Target: density of Zr9Pd11 (I4/m) equal to 9.42 g/cm³, tolerance 0.04 g/cm³. Variable: pressure. Method: EAM. Program: LAMMPS 22 Jul 2025. Runs are available only at the following settings: 0, 4, 8 and 16 GPa.

The first run is made at 8 GPa and gives 9.06 g/cm³.

Because pressure raises the density, and the value obtained so far is too low, the search moves to 16 GPa. This run gives 9.42 g/cm³.

The result agrees with the target of 9.42 g/cm³ within the tolerance. The search is complete after two runs.